Which of the 11 crystals of space group R-3m has a maximum atomic spin moment of 0.779 μB, give or take 0.070 μB? I checked one candidate at a time with LDA calculations in Quantum ESPRESSO 7.5. Here is the density of states near the Fermi level for each candidate, taken from earlier calculations:

| candidate | DOS within 0.2 eV of the Fermi level (states/eV per atom) |
|---|---|
| Nb4CrN5 | 0.47 |
| Ga2Fe4Co | 0.83 |
| CoIr | 1.33 |
| MnHgTeSe | 0.54 |
| MnW3 | 0.81 |
| Fe2Ni3 | 1.64 |
| Al2Fe4Co | 0.80 |
| MnCdTeSe | 0.47 |
| NbCrN2 | 0.50 |
| NiPd | 1.58 |
| In2Fe4Co | 0.68 |

The guide here was a trend from earlier results for crystals of space group R-3m, in which a higher density of states near the Fermi level mostly comes with a smaller maximum atomic spin moment.

The first candidate was MnW3, and its maximum atomic spin moment came out as 1.260 μB. The value was above the target. Going to a higher density of states near the Fermi level meant Ga2Fe4Co, at 0.83 states/eV per atom, which gave 2.020 μB. With Ga2Fe4Co, the value went the wrong way despite the rule of thumb. The density of states near the Fermi level evidently isn't the whole story. Since the result was too high, I moved to a crystal with a higher density of states near the Fermi level, CoIr (1.33 states/eV per atom), and got 1.247 μB. Drawing a straight line through the last two points suggests a density of states near the Fermi level of roughly 1.63 states/eV per atom. The closest remaining candidate is Fe2Ni3, at 1.64 states/eV per atom, which gave 0.416 μB. A straight line through the last two results puts the target at a density of states near the Fermi level of about 1.50 states/eV per atom. Of the candidates left, NiPd comes nearest (1.58 states/eV per atom), and it gave 0.816 μB. That puts it within the tolerance, so I stopped the search with this crystal.